Which share of Si replaced by Al gives Co3NiSi4 (R3) the lattice parameter c we want?

Using PBEsol in VASP 6.6.1, we search for the share of Si replaced by Al at which the lattice parameter c of Co3NiSi4 (R3) equals 7.72 Å within 0.01 Å. Keep in mind that runs exist for 0, 6.25, 12.5 and 25 % only.

Our first run is at 25 %. The result is 7.78 Å. Our first run sat at the end of the range of settings, and its value came out too high. Only settings on one side remain, so we try 12.5 % next, which gives 7.72 Å. That is close enough to the target of 7.72 Å, and we stop after two runs.